At which share of Sb replaced by Bi does the lattice parameter b of B4SbAsP2 (Pmm2) reach 6.79 Å, within 0.01 Å? I answer this with GFN1-xTB calculations in tblite. I can run calculations only at the following settings: 0, 33.3, 66.7 and 100 %.

Run one, at 0 %: 6.71 Å. My first run used the setting at one end of the range, and its result came out too low. That leaves only settings on one side, so I ran 66.7 % next, which gives 6.77 Å. Fitting a straight line to the last two runs, I expect the target near 89 %. The run at 100 %, the nearest option, gives 6.79 Å. That is within the tolerance, so the search ends here.

All runs from this brief appear below in the order in which they were made.

| share replaced (%) | b (Å) |
|---|---|
| 0 | 6.71 |
| 66.7 | 6.77 |
| 100 | 6.79 |